**Target elastic constant C44 of ScIn3O6 (R3) and the share of In replaced by Al that yields it**

We search for the share of In replaced by Al at which the elastic constant C44 of ScIn3O6 (R3) reaches 77 GPa within 3 GPa, using PBEsol calculations in VASP. The available settings are limited to 0, 33.3, 66.7 and 100 %.

The first run, at 0 %, gives 66 GPa. The result at the extreme setting lies below the target, which leaves settings on a single side. Of these, 33.3 % is the next to run, and it returns 75 GPa. This satisfies the tolerance, and the search concludes.